For HfTiS4 (I-4m2), we look for the biaxial strain in the (100) plane at which the volume per atom equals 22.380 Å³ to within 0.030 Å³. Each run uses PBE in Quantum ESPRESSO 7.5. The setting can take the values 0, +0.5, +1 and +1.5 %, and runs at intermediate settings are not possible.

The first run, at 0 %, gives 22.303 Å³. Setting +1 % is tried next and gives 22.641 Å³. The choice follows from the last result being too low, since stretching a crystal usually gives it more volume. The results at 0 % and +1 % bracket the target. A run at +0.5 %, between the two, yields 22.473 Å³. The search ends without a match. Settings 0 % and +0.5 % are neighbours, and their results enclose 22.380 Å³, yet both fall outside the tolerance. Closest is 0 % at 22.303 Å³. Linear interpolation puts the target near +0.23 %.